Which of 11 crystals that contain carbon has an electronic permittivity of 4.79, within 0.20? To find out, we calculate the electronic permittivity of one candidate after another with PBE+D3(BJ) in VASP. For each candidate, the band gap is already known from previous calculations. The values are:

```
candidate,structure,band gap (eV)
SiC,zinc blende,1.351
HC,P-3m1,3.752
Be3CS,P3m1,1.484
Si3GeC2O4,C2,2.368
Si2CO2,I-4m2,2.693
GeSiC2,P-6m2,1.336
SiGeCO2,C222_1,2.124
GeC,zinc blende,1.641
Ge2CO2,I-4m2,1.425
SiGe3C2O4,C2,1.711
HgH4C4N2Cl2,C2/m,2.278
```

For crystals that contain carbon, previous results indicate that the electronic permittivity is mostly lower where the band gap is larger. This trend is used to choose candidates.

1. Starting with SiC, we obtain an electronic permittivity of 6.94.
2. To bring the value down, we go to a larger band gap. The candidate SiGeCO2, at 2.124 eV, gives 4.39.
3. This is too low, so a crystal with a smaller band gap is next: SiGe3C2O4, whose band gap is 1.711 eV. It gives 4.65.

This crystal is the one sought, and the search ends with three runs in total.